For BaSe (rock salt), the question is which share of Ba replaced by Pb gives a Debye temperature of 177.3 K, with a tolerance of 1.0 K. The runs use PET-OMAD-S in UPET. Calculations are available only at 0, 25, 75 and 100 %.

The calculation at 0 %, the first in the series, gives 203.3 K. At the first setting, which lies at the edge of the range, the value was too high. The search continues on the only side left, with 25 %, and the result is 193.9 K. A straight line through the last two runs reaches the target at about 69 %. The nearest available setting is 75 %, which gives 180.5 K. Going further in the same direction, the next run is at 100 %, which gives 175.3 K. The settings 75 % and 100 % are neighbours, and the target of 177.3 K lies between their results, yet neither result falls within the tolerance. The closer of the two is 100 %, with 175.3 K. A straight line between the two results would reach the target at about 90 %.

The following table gives every run mentioned above, listed in the order they were made.

<table>
<tr><th>share replaced (%)</th><th>elastic Debye temperature (K)</th></tr>
<tr><td>0</td><td>203.3</td></tr>
<tr><td>25</td><td>193.9</td></tr>
<tr><td>75</td><td>180.5</td></tr>
<tr><td>100</td><td>175.3</td></tr>
</table>